We seek a crystal among 13 crystals of two elements with an effective hole mass of 0.65 mₑ, within 0.05 mₑ. The effective hole mass is computed for one candidate at a time. The calculations use PBE in VASP. Earlier calculations give the minimum direct gap of each candidate. The table lists these values.

```
candidate	structure	minimum direct gap (eV)
Si7Ge	P-4m2	0.689
Si3Ge	P-4m2	0.679
NaH	rock salt	4.620
Na2Te	antifluorite	2.038
CuI	zinc blende	1.122
Hf3N4	Fd-3m	1.095
Si9C	I-4	1.129
Si3Ge	Pmn2_1	0.452
HfO2	rutile	3.900
SiC7	P-43m	2.896
Bi2Te3	Pnma	0.686
TiO2	Pa-3	1.711
Si9Ge	R3m	1.337
```

Earlier results for crystals of two elements show a pattern. Those with a larger minimum direct gap mostly have a larger effective hole mass. This guides the choice. The search begins with HfO2. It gives 2.02 mₑ. The value is too high. We choose Si3Ge (P-4m2), whose minimum direct gap is smaller, at 0.679 eV. It returns 0.18 mₑ. A linear estimate asks for a minimum direct gap of about 1.502 eV. Of the remaining crystals, Si9Ge is nearest, with 1.337 eV. This gives 0.21 mₑ. Too low. The next candidate needs a larger minimum direct gap. We take Na2Te, at 2.038 eV. The result is 0.65 mₑ. That is the crystal we wanted. The search took four runs.